For W3Si5Ge (Fmm2), at which strain along [001] under uniaxial stress does the density come to 10.11 g/cm³ within 0.01 g/cm³? This is settled by PBE calculations in GPAW. The set-up allows -3, -2, -1 and 0 % only, so any answer has to come from one of these.

The first run, at -1 %, gives 10.15 g/cm³. Because stretching a crystal usually lowers its density, and the current value is too high, 0 % is the setting to try next. It gives 10.08 g/cm³. No setting hits the target. -1 % and 0 % are neighbours and 10.11 g/cm³ lies between their results, but neither is within the tolerance. Closest is 0 % at 10.08 g/cm³. A straight line between the two reaches 10.11 g/cm³ at about -0.4 %.